This section identifies which of 15 crystals that contain oxygen has a minimum direct gap of 3.411 eV, within 0.100 eV. We calculated candidates one by one with PBEsol in Quantum ESPRESSO 7.5. The table below lists the formation energy of each candidate from earlier calculations.

| candidate | structure | formation energy (eV/atom) |
|---|---|---|
| MgO2 | R-3m | -1.69 |
| LaMgScO4 | I4mm | -3.04 |
| BaSr2O3 | P-3m1 | -2.73 |
| Hf2Ge3O10 | C2/m | -2.15 |
| Li2NbCo3O8 | R-3m | -1.76 |
| W3MoO12 | Pmmm | -2.12 |
| Ga2CuAuO4 | P-6m2 | -1.30 |
| SbO2 | Pna2_1 | -1.38 |
| TaBiO4 | Pmn2_1 | -2.10 |
| CdHgW2O8 | P2 | -1.73 |
| LaAlO3 | I4/mcm | -3.41 |
| ZrHfO4 | I4_1md | -3.55 |
| LaTaO4 | Cmc2_1 | -3.31 |
| NaTaO2 | P6_3/mmc | -2.30 |
| MgAlGaO4 | R3m | -2.45 |

The choice of candidates followed a trend from earlier results for crystals that contain oxygen. In these, the minimum direct gap mostly falls as the formation energy rises.

1. For SbO2, the first candidate, the minimum direct gap is 2.015 eV.
2. The value is too low. The next candidate, MgAlGaO4, has a lower formation energy of -2.45 eV/atom and gives 2.956 eV.
3. The linear estimate for the formation energy is -2.97 eV/atom. Among those left, LaMgScO4 is closest, at -3.04 eV/atom. Its value is 2.889 eV.
4. The result for LaMgScO4 runs against the expected trend. So the formation energy does not fully determine the outcome. To raise the result, we chose LaAlO3, whose formation energy is lower (-3.41 eV/atom). This gives 3.571 eV.
5. A straight line through the last two results puts the target at a formation energy of about -3.32 eV/atom. Of the remaining candidates, LaTaO4 comes nearest (-3.31 eV/atom). It gives 3.446 eV.

The result lies within the tolerance. This crystal is the one sought for a target of 3.411 eV, found after five runs.